# The band gap of films with (100) faces and the search for a target value

Here, 10 films with (100) faces are candidates. One of them should have a band gap of 4.788 eV, within 0.200 eV. The candidates are calculated one by one with PBEsol, using VASP. The mean nearest-neighbour distance of each candidate is known from earlier calculations. The values are listed below.

```
candidate,crystal structure,film,mean nearest-neighbour distance (Å)
HfSnS4(100),P2_1,12.4 Å,2.446
Ti2GaSeS2(100),C2,14.1 Å,2.443
Hf2Nb3W3Si6Ge4(100),–,"12 Å, Hf at the surface",2.648
Sc5InN6(100),C2/m,4.8 Å,2.199
Mg5ZnO6(100),C2/m,19.0 Å,2.100
CaCoNiAs2(100),I-4m2,4.0 Å,2.328
NbWSi4(100),C2/m,8.0 Å,2.550
ZrTiO4(100),Pmn2_1,7.8 Å,1.853
Ag3PS4(100),Pmn2_1,7.5 Å,2.192
SiO2(100),rutile,6.3 Å,1.730
```

For films with (100) faces, earlier results indicate that a larger mean nearest-neighbour distance mostly goes with a smaller band gap. The candidates are chosen with this in mind. For HfSnS4(100), taken first, a band gap of 0.560 eV is found. The result is too low. A smaller mean nearest-neighbour distance is therefore sought. ZrTiO4(100) is chosen (1.853 Å), and it gives 3.843 eV. The value is too low. The next candidate, SiO2(100), has a smaller mean nearest-neighbour distance (1.730 Å). For it, 4.653 eV is obtained. This is the crystal that was looked for, and the search ends.